Goal: find the biaxial strain in the (0001) plane at which the strain normal to the plane of Nb5N6 (P6_3/mcm) reaches 1.83 %, within 0.20 %. Calculated with PBEsol in Quantum ESPRESSO 7.5. The available settings are -3, -1.5, +1.5 and +3 %. Nothing in between can be run.

Initial setting +3 %. Got -1.86 %.
Value too low at this point. A crystal that is stretched in a plane usually gets thinner across it, so we try -1.5 % next. The run gives 0.94 %.
By a straight line through the last two points, the target lies at about -2.9 %. The run at -3 %, the closest setting available, gives 1.91 %.
This meets the target of 1.83 %. Done after three runs.